# Selecting from films with (010) faces by ionisation energy

Among 11 films with (010) faces, we seek one with an ionisation energy of 5.6 eV ± 0.1 eV, computing candidates in turn with HSE06@PBE using GPAW. The calculations use structures previously relaxed with r2SCAN.

Earlier calculations give the band gap of each candidate:

| candidate | crystal structure | film | band gap (eV) |
|---|---|---|---|
| Ga2InAs3(010) | Cmc2_1 | 3.5 Å | 2.3 |
| Zn5HgTe6(010) | Cm | 6.5 Å | 2.2 |
| BaCSNCl(010) | P2_1/m | 7.0 Å | 4.9 |
| SiO2(010) | Cc | 13.1 Å | 3.7 |
| Tl3AsSe2S(010) | Cm | 9.6 Å | 1.9 |
| HfSiO4(010) | Cmmm | 13.1 Å | 3.6 |
| CsGeBr2Cl(010) | Cm | 4.0 Å | 4.3 |
| BaCl2(010) | Pnma | 4.7 Å | 7.1 |
| Ge2SiN4(010) | P2_1/m | 6.0 Å | 2.7 |
| InI(010) | Cmcm | 18.6 Å | 1.9 |
| LiInSe2(010) | Pna2_1 | 8.4 Å | 2.8 |

Guided by earlier results, in which films with (010) faces with a larger band gap mostly show a higher ionisation energy, the search proceeds accordingly. The calculation begins with InI(010) and yields 5.0 eV. The result falls short of the target. Next is Ge2SiN4(010), with a larger band gap of 2.7 eV, which yields 7.0 eV. The linear estimate is a band gap of about 2.1 eV. Zn5HgTe6(010), whose band gap is 2.2 eV, comes nearest and gives 5.6 eV. With this result, the crystal matching 5.6 eV is found.